Our task is to find the biaxial strain in the (001) plane at which NiSi (Pnma) has a density of 6.067 g/cm³, within 0.008 g/cm³. We shall do this by running PBE calculations in VASP. We are limited to a fixed set of settings here, namely -3, -2, -1 and 0 %, so no other values can be chosen.

We begin at 0 %, which gives 5.899 g/cm³. So far the value is too low. Since stretching a crystal usually lowers its density, the next setting to try is -2 %, which gives 6.009 g/cm³. If we draw a straight line through the last two results, it meets the target at roughly -3.1 %. We therefore run at -3 %, the closest available setting, and get 6.065 g/cm³. This lies within the tolerance, so the search is finished after three runs.